### Finding the right elastic constant C44 among crystals that contain arsenic

Among 12 crystals that contain arsenic, one was sought with an elastic constant C44 of 23.65 GPa, within 2.00 GPa. The PET-OMAD-S calculations, run in UPET 0.3.1, took one candidate at a time.

Below are the candidates together with their volume per atom, as found in earlier calculations.

| candidate | structure | volume per atom (Å³) |
|---|---|---|
| Ga3BiAs2 | I-4m2 | 25.5 |
| K3Cu3As2 | R-3m | 23.7 |
| Ga3In4As2P5 | R3m | 23.9 |
| Al3AsN2 | I-4m2 | 13.7 |
| Al5As2P2N | R3m | 19.2 |
| Al2InAs2P | P3m1 | 23.7 |
| AlGa2In3As6 | P31m | 25.5 |
| Ga5SbAs4 | I-4m2 | 23.8 |
| NbFeAs | half-Heusler | 15.0 |
| TaWMoAs3 | P3m1 | 16.2 |
| CaAl2GaAs | P3m1 | 21.3 |
| Al6AsP5 | P3m1 | 20.8 |

The choice of candidates drew on a pattern seen earlier in crystals that contain arsenic: where the volume per atom was larger, the elastic constant C44 was mostly lower.

1. K3Cu3As2 was calculated first. Its elastic constant C44 came to 17.75 GPa.
2. With the result too low, the next pick was Al6AsP5, whose volume per atom was smaller at 20.8 Å³. It gave 36.87 GPa.
3. Since the value was above the target, CaAl2GaAs was tried next, with a larger volume per atom of 21.3 Å³. The result was 24.14 GPa.

The match was close enough to 23.65 GPa, and the search among the crystals ended with this one.